## Nb (bcc): choice of biaxial strain in the (001) plane for a target volume per atom

This entry looks for the biaxial strain in the (001) plane at which Nb (bcc) has a volume per atom of 17.720 Å³, within 0.020 Å³. The runs use PBEsol in Quantum ESPRESSO. Calculations can be run at -1, 0, +1 and +2 % and at no other settings.

The first calculation is done at 0 %. It gives 17.564 Å³. A value that is too low calls for a change of setting. It is known that stretching a crystal usually gives it more volume. This points to +1 %. With +1 %, the value is 17.719 Å³. +1 % gives 17.719 Å³, which matches 17.720 Å³ within the tolerance. The search used two runs.